At which biaxial strain in its plane does the minimum direct gap of Si3H (single layer) come to 1.55 eV, within 0.03 eV? Calculations with LDA, run in VASP, are used to answer this. Only the settings -2, -1, 0, +1 and +2 % can be used for runs.

First, 0 % is tried, giving 1.39 eV.

Too low. Since one run does not show which way to go, −2 % is tried next and gives 1.70 eV.

A straight line through the last two runs reaches the target at about −1.0 %. The nearest available setting, −1 %, gives 1.55 eV.

This is close enough to the target. The search was completed in three runs.